Target: a bulk modulus of 105.9 GPa, within 3.0 GPa, among 13 crystals of space group P-43m. Calculations run one candidate at a time, with SevenNet-0 in SevenNet. Each candidate and its mean nearest-neighbour distance, computed earlier:

```
candidate    mean nearest-neighbour distance (Å)
Zn4SO3                                     2.068
GaIn3P4                                    2.478
Y4ZnAs4O                                   2.334
ZnCd3O4                                    2.095
Ge3Sn5                                     2.728
TaSi3Ge4                                   2.454
Al4SbAs3                                   2.515
ZnCd3Se4                                   2.577
Li2Zn3Te4                                  2.711
Zn4TeSe3                                   2.522
BeCu3Te4                                   2.483
Ti4Ni3PtGe4                                2.476
Cu4ICl3                                    2.396
```

Among crystals of space group P-43m, a larger mean nearest-neighbour distance has mostly gone with a lower bulk modulus in earlier results, so that guides which candidate to try.

1. The first candidate is Li2Zn3Te4. Its bulk modulus comes out as 32.3 GPa.
2. To raise the result, the next crystal has a smaller mean nearest-neighbour distance: Y4ZnAs4O, at 2.334 Å. Its calculation gives 60.3 GPa.
3. That is below the target, so the next candidate should have a smaller mean nearest-neighbour distance: Zn4SO3, whose mean nearest-neighbour distance is 2.068 Å. It gives 104.4 GPa.

This is the crystal sought, and the search ends.